Here we search for the biaxial strain in the (001) plane that brings the birefringence of Rb2BrCl (P4/mmm) to 0.0000 within 0.0005, using PBE in Quantum ESPRESSO. The available settings are -1.5, 0, +1.5 and +3 %, and no others can be used for a run.

The first run, at 0 %, gives -0.0061. The value is below the target, but one run does not show the direction. So we try +1.5 %, which gives -0.0092. Since the result moved away from the target, we try the other side at -1.5 %, which gives 0.0000. With this, we are within the tolerance of the target, and no further runs are needed.